Pressure required for a target density in TiCo3Ru3Mo (P4mm)

The pressure at which the density of TiCo3Ru3Mo (P4mm) reaches 10.47 g/cm³, within 0.01 g/cm³, is sought by calculations with PET-MAD-S 1.6 in UPET 0.3.1. Only the settings 0, 2, 4 and 6 GPa are available for runs.

The first run, at 4 GPa, gives 10.39 g/cm³.
Because pressure raises the density, and the value so far is too low, the search was moved to 6 GPa. A value of 10.47 g/cm³ was found.
The result is close enough to 10.47 g/cm³, so the search is ended. In total, two runs were made.